The target is a lattice parameter a of 3.1540 Å for ZrB2 (P6/mmm), within 0.0080 Å, and the setting to be found is the share of Zr replaced by Al. All runs use PET-OMAD-S in UPET. The available settings are limited to 0, 33.3, 66.7 and 100 %, and no runs are possible between or beyond them.

The search begins at 66.7 %. The result is 3.0326 Å.

The result is too low. To see which way to move, a second run is made at 0 %, giving 3.1556 Å.

With 3.1556 Å at 0 %, the target of 3.1540 Å is met after two runs.